Screening crystals that contain gallium by formation energy

Among 14 crystals that contain gallium, we look for one with a formation energy of −0.4872 eV/atom, within 0.0200 eV/atom. We calculate candidates one by one with LDA in CP2K.

We already know the mean nearest-neighbour distance of each candidate from previous calculations. The values are as follows.

| candidate | structure | mean nearest-neighbour distance (Å) |
|---|---|---|
| AlGa3Bi3N | Pmm2 | 2.4537 |
| GaInTeSe | Pm | 2.5559 |
| GaGeTe | R-3m | 2.4834 |
| Ga3Sb2As | I-4m2 | 2.5450 |
| Ga4SbAs3 | P-43m | 2.4712 |
| YGa5N6 | P-3m1 | 2.1437 |
| Ga2InSbAs2 | Imm2 | 2.4990 |
| ZnGa2SiAs4 | I-42m | 2.3833 |
| Ga2InAs3 | Pm | 2.4640 |
| MgZnGaAgS4 | I-4 | 2.3216 |
| Ga8Te3Se3S2 | P3m1 | 2.4497 |
| AlGa3SbAs3 | Pmm2 | 2.4688 |
| Cr3GaN | Pm-3m | 2.0285 |
| Ga2Ge2Te5 | R3m | 2.7703 |

Earlier results on crystals that contain gallium point to a trend: where the mean nearest-neighbour distance is larger, the formation energy is mostly higher. This trend guides the choice. We begin the search with Ga4SbAs3 and obtain −0.2586 eV/atom. Too high. A smaller mean nearest-neighbour distance should help, so we try MgZnGaAgS4 (2.3216 Å) and get −0.8985 eV/atom. Linear estimate: a mean nearest-neighbour distance of about 2.4178 Å. Among the remaining crystals, Ga8Te3Se3S2 (2.4497 Å) comes nearest, and its result is −0.4800 eV/atom. The result lies within the tolerance of the target, which makes this the crystal we seek.